**Search over pressure for a target band gap of MgZn3Se2S2 (P3m1)**

The aim was to find the pressure at which the band gap of MgZn3Se2S2 (P3m1) reached 1.79 eV, within 0.02 eV. Each run was a PBEsol calculation in GPAW. No runs were possible at settings other than 0, 2, 4 and 8 GPa.

The first run, at 0 GPa, gave 1.69 eV.

The value from the first run, made at the edge of the available settings, was too low. This left settings on one side only. 2 GPa came next and gave 1.80 eV. This met the target within the tolerance. In all, two runs were made.